## Searching crystals that contain titanium for a target density of states near the Fermi level

Among 10 crystals that contain titanium, one with a density of states near the Fermi level of 1.284 states/eV per atom, within 0.040 states/eV per atom, is sought. Each candidate gets a separate vdW-DF2 calculation in SIESTA 5.4.2. The crystal structures were relaxed beforehand with r2SCAN.

Known mean atomic masses of the candidates:

| candidate | mean atomic mass (u) |
|---|---|
| HfTi3Si4 (Pmmm) | 54 |
| TiVSi4 (F222) | 35 |
| HfTi4C2N3 (R3m) | 44 |
| TiW (R-3m) | 116 |
| HfTiMo2C4 (C2/m) | 58 |
| TiBiO3 (R-3c) | 61 |
| Ti4C3 (Cmmm) | 33 |
| Ti2Ir (I4/mcm) | 96 |
| Hf2TiNbN4 (I-4m2) | 69 |
| HfTiWC (P-6m2) | 106 |

Within crystals that contain titanium, earlier results indicate that the density of states near the Fermi level is mostly higher where the mean atomic mass is higher. This guides which candidate comes next. First calculated is Ti4C3: 0.472 states/eV per atom. Below the target. Next is Ti2Ir, whose mean atomic mass is higher at 96 u, giving 1.307 states/eV per atom. This crystal fits the target, and no further candidates are needed.